This section looks among 13 crystals that contain zinc for one whose volume per atom lies within 0.70 Å³ of 31.59 Å³. Each candidate was calculated in turn with TM in VASP 6.6.1. The mean atomic mass of each candidate is already known and is listed below.

| candidate | structure | mean atomic mass (u) |
|---|---|---|
| Zn3CdO4 | P-4m2 | 46.57 |
| MnZn2 | P4/mmm | 61.90 |
| ZnHgSe2 | P-4m2 | 105.98 |
| Zn3HgTe4 | P-43m | 113.39 |
| ZnGeAs2 | I-42d | 71.96 |
| MgV2ZnO6 | Amm2 | 28.76 |
| Zn3PbTe4 | Pm-3m | 114.22 |
| ZnPd3 | Cmmm | 96.16 |
| ZnS | wurtzite | 48.72 |
| ZnS | rock salt | 48.72 |
| HgZnTe2 | P-4m2 | 130.29 |
| ZnCo2Si | P4/mmm | 52.83 |
| SrZnSi | P6_3/mmc | 60.36 |

Earlier results for crystals that contain zinc show that those with a higher mean atomic mass mostly have a larger volume per atom, and I used this to guide the choice. I began with SrZnSi, which gave 23.19 Å³. To bring the value up, I chose ZnHgSe2, whose mean atomic mass is higher at 105.98 u. Its result was 25.64 Å³. This is too low, so I turned to a crystal with a higher mean atomic mass: HgZnTe2, whose mean atomic mass is 130.29 u. It gave 31.16 Å³. This crystal is the one that was sought, and the search ended after three runs.